Goal: among 11 crystals that contain indium, find one with a Young's modulus of 168.85 GPa (tolerance 8.00 GPa). Each candidate is calculated separately in MACE at the MACE-MPA-0 level. Earlier calculations give the volume per atom of each candidate:

```
candidate      structure  volume per atom (Å³)
V3InN4             Pm-3m                10.238
In3Ru2Pb            Pmna                22.329
Ga2InCuO4          P-6m2                12.422
In4Ni3Pt              R3                16.732
Sc5InN6             Cmmm                11.700
Al4InSb4As           R3m                29.631
Ga3InSbP3            R3m                24.400
InAuSe2             P3m1                30.044
In2Ni2Au            P3m1                17.500
Na12In2CuAgO8       Amm2                18.602
ScIn2N3            P-3m1                12.500
```

Earlier results for crystals that contain indium show that those with a larger volume per atom mostly have a lower Young's modulus. This guides the choice.

Beginning with InAuSe2 gives 12.41 GPa.

The result is below target. Next comes Na12In2CuAgO8, whose volume per atom is smaller at 18.602 Å³, and it gives 37.15 GPa.

To bring the value up, V3InN4 is chosen (volume per atom 10.238 Å³, smaller). Result: 172.78 GPa.

Close enough to 168.85 GPa, so this crystal is the answer. Stopped after three runs.